Aim: find the isotropic strain at which BN (zinc blende) has a shortest interatomic distance of 1.571 Å, within 0.002 Å. Calculations with r2SCAN in the unnamed code. Runs can be set up at 0, +0.5, +2 and +2.5 %. Intermediate settings are not possible.

The first calculation, at 0 %, yields 1.563 Å. So far the value is too low. The next run uses +2 %, chosen because stretching the lattice lengthens the bonds. It gives 1.594 Å. From a linear estimate through the last two points, the target lies at about +0.52 %. The nearest setting available is +0.5 %, which gives 1.571 Å. The target was 1.571 Å, and this result is within tolerance. Done.